**Searching crystals that contain tin for a wanted effective electron mass**

The task is to find, among 17 crystals that contain tin, one with an effective electron mass of 0.600 mₑ within 0.020 mₑ. Each candidate is calculated in turn with PBEsol in VASP. From earlier calculations, the candidates have the minimum direct gaps shown in the table.

```
candidate	structure	minimum direct gap (eV)
SnSiO4	R-3m	2.774
Sc2SnO5	Pnma	2.999
Sr3Hf2SnO9	P-3m1	4.503
CdSnP2	I-42d	0.360
WSiSn2O8	R3m	2.061
HfTi2SnO8	P2	3.150
Si3SnO8	P3	3.446
Si2Ge3SnN8	Pm	2.150
Li2Sn2O5	Ccc2	1.950
In4SiSnO10	Amm2	1.508
Na2SnTeO6	R-3	1.271
BaSnS2	R-3m	1.260
HfSnO3	I4/m	1.474
SnC2O6	C2	3.237
SiGe4SnN8	Pm	1.897
Zr2HfSnS8	I-4	1.065
Ba3Sn4PbO12	Pmm2	1.276
```

For crystals that contain tin, earlier results suggest that a larger minimum direct gap mostly comes with a larger effective electron mass. The candidates are picked with this in mind.

First comes In4SiSnO10. Its effective electron mass is 0.222 mₑ.

Below the target: a larger minimum direct gap is needed, and Sc2SnO5, at 2.999 eV, gives 0.595 mₑ.

Here the crystal meets the target of 0.600 mₑ, and no further candidates need checking.